## Finding the strain along [010] under uniaxial stress that gives Si2Ge3SnN8 (Pm) the wanted mean nearest-neighbour distance

At which strain along [010] under uniaxial stress does the mean nearest-neighbour distance of Si2Ge3SnN8 (Pm) reach 1.803 Å, within 0.001 Å? To answer this I ran calculations with PBEsol in VASP. Only the settings -1.6, -0.8, 0, +0.8 and +1.6 % can be run, and no values in between.

The calculation at 0 %, the first of the series, gave 1.799 Å. With the result too low, I relied on the fact that stretching a crystal usually moves its atoms apart. That points towards +0.8 %, which gave 1.801 Å.

The last two runs, joined by a straight line, suggest about +1.60 %. At +1.6 %, the nearest setting available, the result was 1.803 Å. With this result the target is met within the tolerance, after three runs.